### Setting the mean nearest-neighbour distance of BP (zinc blende) by share of B replaced by Ga

The task is to determine the share of B replaced by Ga that brings the mean nearest-neighbour distance of BP (zinc blende) to 2.137 Å within 0.020 Å. All runs use PET-OMAD-S in UPET 0.3.1. Runs are available only at the following settings: 0, 25, 50, 75 and 100 %.

At 100 %, the first result is 2.355 Å. Result of the first run, made at an extreme setting: too high. This leaves settings on one side only. 50 % is run next and gives 2.099 Å. Between 50 % and 100 % the result crosses the target. The run at 75 % gives 2.148 Å. The target of 2.137 Å is met within tolerance, and the search stops here. Interpolating between the runs places the exact value of 2.137 Å near 69.4 %.